The strain along [100] under uniaxial stress at which W2Mo2Se3S5 (Pm) attains a chosen density

We ask at which strain along [100] under uniaxial stress the density of W2Mo2Se3S5 (Pm) reaches 7.48 g/cm³, within 0.01 g/cm³, and answer this with GFN1-xTB calculations in tblite. Runs are available at -2.4, -1.2, 0, +1.2 and +2.4 % and at no other settings.

Beginning at 0 %, we find 7.35 g/cm³.
The value so far is too low. Since stretching a crystal usually lowers its density, the next run moved to -1.2 %, which gave 7.41 g/cm³.
A straight line through the last two runs reaches the target at about -2.6 %. The nearest available setting is -2.4 %, which gives 7.48 g/cm³.
That result lies within the tolerance, and no further runs were needed. The search took three runs in total.